Crystals of space group R3m that contain oxygen screened by formation energy

The question is which of 14 crystals of space group R3m that contain oxygen reaches a formation energy of -1.307 eV/atom to within 0.100 eV/atom. Candidates are calculated one after another with PBE in the unnamed plane-wave code. For each candidate, the volume per atom is already available from previous calculations, as follows.

| candidate | volume per atom (Å³) |
|---|---|
| AlCuO2 | 11.508 |
| KAgO | 20.506 |
| ZrTiPb2O6 | 13.866 |
| GaFeAs2O6 | 13.399 |
| LiAgO | 12.291 |
| GaInFeO4 | 12.251 |
| ZrHf2NbO8 | 10.923 |
| ZnAlInO4 | 11.587 |
| BaMgTi2O6 | 12.900 |
| MnGaInO4 | 12.507 |
| HgGeSnO | 25.168 |
| HgSnCO | 17.190 |
| ZnGaTlO4 | 12.748 |
| NaAgO | 15.980 |

The choice is guided by earlier results for crystals of space group R3m that contain oxygen: in most of them, a larger volume per atom is accompanied by a higher formation energy.

The search starts with MnGaInO4, which gives -1.575 eV/atom.

Below target. Next: GaFeAs2O6, larger volume per atom (13.399 Å³). Result: -1.274 eV/atom.

The value -1.274 eV/atom for GaFeAs2O6 satisfies the target of -1.307 eV/atom, which ends the search after two runs.